### Setting the mean nearest-neighbour distance of Al3GaAsP3 (R3m) by adjusting the strain along [0001] under uniaxial stress

Aim: find the strain along [0001] under uniaxial stress at which Al3GaAsP3 (R3m) has a mean nearest-neighbour distance of 2.4024 Å, within 0.0010 Å, using MACE-MPA-0 in MACE 0.3.16. We can run at -1.2, 0, +1.2 and +2.4 % only.

A first run at +2.4 % yields 2.4053 Å. The current result is too high. This points to +1.2 %, because stretching a crystal usually moves its atoms apart, and the run at +1.2 % gives 2.4005 Å. The results for +1.2 % and +2.4 % lie on either side of the target 2.4024 Å, but neither is within tolerance. The closest is +1.2 % at 2.4005 Å. A straight line between the two results reaches the target at about +1.7 %.